For Ti2Al3Cu (Cm), I look for the biaxial strain in the (010) plane at which the density comes to 4.35 g/cm³, within 0.01 g/cm³, using PBE in VASP. The available runs cover -1.5, -0.75, 0, +0.75 and +1.5 %, with nothing in between.

My first run is at 0 %. It gives 4.32 g/cm³. So far the value comes out too low. I choose -0.75 % next because stretching a crystal usually lowers its density, and it gives 4.36 g/cm³. This meets the target 4.35 g/cm³ within the tolerance, so no further runs are needed.